At what biaxial strain in the (001) plane does the volume per atom of Ca3Hf3Cd2C2 (P-4m2) come to 21.422 Å³, within 0.070 Å³? Calculations with CHGNet 0.3.0 in the chgnet package answer this. The available settings are limited to -3, -1.5, 0, +1.5 and +3 %.

At +1.5 %, the first calculation yields 21.593 Å³.

Our current value is too high, and stretching a crystal usually gives it more volume. The search therefore moves to 0 %, which gives 21.243 Å³.

Here the search finds no suitable setting. Neighbours 0 % and +1.5 % give results on either side of 21.422 Å³, and both are outside the tolerance. The best we can do is +1.5 %, at 21.593 Å³. Interpolating in a straight line between the two results, the target would be reached at about +0.8 %.